For ScGa3 (Cu3Au type), the density depends on the biaxial strain in the (111) plane. Runs with PET-OMAD-S in UPET are used to find where it equals 6.563 g/cm³, within 0.010 g/cm³. Calculations can be run only at the settings -2.25, -1.5, -0.75 and 0 %.

At 0 %, the calculation yields 6.375 g/cm³. The current value is too low. Since stretching a crystal usually lowers its density, the setting should move accordingly. The next run uses -1.5 %. Its value is 6.504 g/cm³. A straight line through the last two runs reaches the target at about -2.19 %. The nearest available setting is -2.25 %, and it gives 6.570 g/cm³. The result of 6.570 g/cm³ at -2.25 % meets the target. In total, three runs were needed.